# Setting the minimum direct gap of NaMgAs (P4/nmm) by biaxial strain in the (001) plane

The target is a minimum direct gap of 0.991 eV for NaMgAs (P4/nmm), within 0.006 eV. To find the biaxial strain in the (001) plane that gives it, runs with PBE in VASP were made. Calculations can only be run at -2.4, -1.2, 0, +1.2 and +2.4 %.

A first run at 0 % results in 0.960 eV. Too low so far. A single run cannot show the direction, so the next run is at +2.4 %, which gives 0.888 eV. A straight line through the last two runs reaches the target at about −1.0 %. The nearest available setting is −1.2 %, which gives 0.991 eV. That is close enough to 0.991 eV, so the search stops after three runs.